Which of 10 crystals of space group R3m has a maximum zone-centre phonon frequency without LO shift of 769.19 cm⁻¹, within 20.00 cm⁻¹? We calculated the maximum zone-centre phonon frequency without LO shift one candidate at a time with PBEsol in the unnamed plane-wave code.

The volume per atom of every candidate is available from earlier calculations and is collected here.

```
candidate    volume per atom (Å³)
Al2GaInBAs5                  22.0
GaInSbAs                     28.4
Al4GaSbAs4                   23.9
B5SbAs3P                     14.0
Al4GaN5                      10.7
CuGeAsS                      19.7
HfVMoC2                      11.8
ZnInAsSe                     25.4
Cd5TeSeS3                    27.1
Al2GaIn2As5                  24.9
```

The choice is guided by earlier results for crystals of space group R3m, in which a larger volume per atom mostly came with a lower maximum zone-centre phonon frequency without LO shift. The search began with GaInSbAs, with a result of 239.70 cm⁻¹. The value is below the target, and the next candidate therefore has a smaller volume per atom. For B5SbAs3P, with 14.0 Å³, the result is 760.77 cm⁻¹. That is close enough to the target, 769.19 cm⁻¹, and the search ends with this crystal after two runs.